At what biaxial strain in the (001) plane does the minimum direct gap of CdS (zinc blende) reach 0.766 eV, within 0.010 eV? This is determined by calculations with PBE in CP2K. The available settings are limited to 0, +1.5, +3 and +4.5 %, and no runs can be made at other values.

A first run is made at 0 %. It gives 1.015 eV. Since the first run was made at an extreme setting and returned a value that was too high, the search can continue in one direction only. The next run used +3 % and gave 0.847 eV.

From a straight line through the last two points, about +4.4 % is expected to meet the target. The nearest setting is +4.5 %, and it gives 0.772 eV. This is within the tolerance, and the search ends here.

The following table gives every run described so far, in order of execution.

```
strain (%)	minimum direct gap (eV)
0	1.015
3	0.847
4.5	0.772
```